We now seek, among 11 crystals of two elements, a crystal with a Drude plasma energy of 8.9 eV, allowing 0.2 eV. The Drude plasma energy is obtained with WC in SIESTA for one candidate after another. Previous calculations provide the Fermi velocity for all candidates. They are shown in the table that follows.

| candidate | structure | mean Fermi velocity (×10⁵ m/s) |
|---|---|---|
| LiPt | WC type | 8.74 |
| MgAu | CsCl type | 13.28 |
| CaSi2 | CdI2 type | 6.59 |
| MgTl | CsCl type | 13.00 |
| MgAg | CsCl type | 12.86 |
| SrSi2 | CdI2 type | 6.28 |
| InTe | rock salt | 9.97 |
| LuMg | CsCl type | 3.48 |
| CuPt | WC type | 7.73 |
| InSe | rock salt | 8.36 |
| SrTl | CsCl type | 7.76 |

Among crystals of two elements, a higher Fermi velocity has mostly gone together with a higher Drude plasma energy in earlier results, and the search makes use of this.

First we calculate SrSi2, which gives 3.3 eV. Too low. Following the rule of thumb, we choose MgAu, whose Fermi velocity of 13.28 ×10⁵ m/s is higher, and find 8.9 eV. With this, the crystal that matches the target of 8.9 eV has been found.